**A crystal with a prescribed longitudinal speed of sound from among crystals that contain oxygen**

Which of 9 crystals that contain oxygen reaches a longitudinal speed of sound of 6.254 km/s, within 0.100 km/s? To answer this, I computed the longitudinal speed of sound of one candidate at a time with SG4 in VASP.

Earlier calculations provide the volume per atom for each of the candidates. These values are collected in the table below.

```json
[
  {"candidate": "MgAlGaO4", "structure": "Imma", "volume per atom (Å³)": 9.96},
  {"candidate": "SnO2", "structure": "I4_1/amd", "volume per atom (Å³)": 13.79},
  {"candidate": "SnO2", "structure": "rutile", "volume per atom (Å³)": 12.21},
  {"candidate": "SrGeO3", "structure": "cubic perovskite", "volume per atom (Å³)": 11.03},
  {"candidate": "Mg2Al3GaO8", "structure": "R-3m", "volume per atom (Å³)": 9.72},
  {"candidate": "BaGeO3", "structure": "cubic perovskite", "volume per atom (Å³)": 11.91},
  {"candidate": "SnO2", "structure": "Pbca", "volume per atom (Å³)": 12.76},
  {"candidate": "Ca2MgO3", "structure": "P-3m1", "volume per atom (Å³)": 12.18},
  {"candidate": "MgAl2O4", "structure": "spinel", "volume per atom (Å³)": 9.47}
]
```

For crystals that contain oxygen, previous results indicate that the longitudinal speed of sound is mostly lower when the volume per atom is larger. This guided my selection. I started the search with MgAlGaO4, whose longitudinal speed of sound came out as 8.265 km/s. The result lies above the target, which calls for a larger volume per atom. I took SnO2 (rutile), at 12.21 Å³, and its calculation gave 6.691 km/s. Drawing a straight line through the two most recent points, I expect the target at a volume per atom of roughly 12.83 Å³. I therefore calculated SnO2 (Pbca), whose volume per atom of 12.76 Å³ is the closest left, and obtained 6.301 km/s. This matches the target of 6.254 km/s within the tolerance, so the search ended here after three runs.